The question here is what strain along [100] under uniaxial stress brings the volume per atom of MgZn2Te3 (Cm) to 30.54 Å³, within 0.02 Å³. Runs with r2SCAN in the unnamed plane-wave code are used to find it. The data set contains runs for 0, +1, +2 and +3 %, and for no other settings.

The first run, at 0 %, gives 30.30 Å³. So far the value is too low. It is known that stretching a crystal usually gives it more volume. This points to +2 % as the next setting, and the run there gives 30.53 Å³. The result is within the tolerance, so the search stops here.